The question is at which pressure the mean nearest-neighbour distance of CaTi2PbSO5 (Amm2) reaches 2.022 Å, within 0.002 Å. We answer it with PBE calculations in the unnamed plane-wave code. Any run has to use one of 0, 2.5, 5 and 10 GPa. Settings in between are not available.

The first calculation is at 5 GPa, and it gives 2.013 Å. The current value is too low, and pressure usually brings the atoms closer together. So the next run uses 0 GPa. The result is 2.030 Å. A linear estimate through the last two runs points to about 2.4 GPa. We run the nearest setting, 2.5 GPa, and obtain 2.021 Å. This is close enough to 2.022 Å, within the tolerance. The search ends after three runs.